Screening crystals that contain vanadium for a target formation energy

This search goes through 10 crystals that contain vanadium, calculating the formation energy of each in turn with PBEsol in Quantum ESPRESSO, until one reaches -0.552 eV/atom within 0.060 eV/atom. The volume per atom of each candidate is known from earlier calculations, as listed below.

```
candidate  structure  volume per atom (Å³)
VGaFe2       Heusler                  11.2
LiVF3            R3c                  10.7
V4Ru4N          Imm2                  12.6
HfVRe           Imma                  16.2
Hf3VN4        P4/mmm                  10.8
Hf2VN3        I4/mmm                  10.6
TiVSi3Ge          C2                  13.5
TiVC          P4/nmm                  11.4
TaVSi2          Immm                  14.0
V2Se5         I4/mmm                  33.3
```

For crystals that contain vanadium, a larger volume per atom has mostly gone with a higher formation energy in earlier results. The choice is guided by that.

Starting with HfVRe gives -0.409 eV/atom. Above target, so the search moves to a smaller volume per atom: TaVSi2 at 14.0 Å³ gives -0.323 eV/atom. This time the rule fails: TaVSi2 moves away from the target, so more than volume per atom is at play. The search proceeds. Since the result exceeds the target, V4Ru4N follows, with a smaller volume per atom of 12.6 Å³, and yields -0.193 eV/atom. Against expectation, V4Ru4N lands further from the target. Clearly volume per atom alone does not decide, and the search continues. Since the result exceeds the target, Hf2VN3 follows, with a smaller volume per atom of 10.6 Å³, and yields -1.666 eV/atom. From the last two results, a straight line points to a volume per atom near 12.1 Å³. Running TiVC, at 11.4 Å³, gives -0.594 eV/atom. This is the crystal that was looked for. It meets -0.552 eV/atom, and the search needed five runs.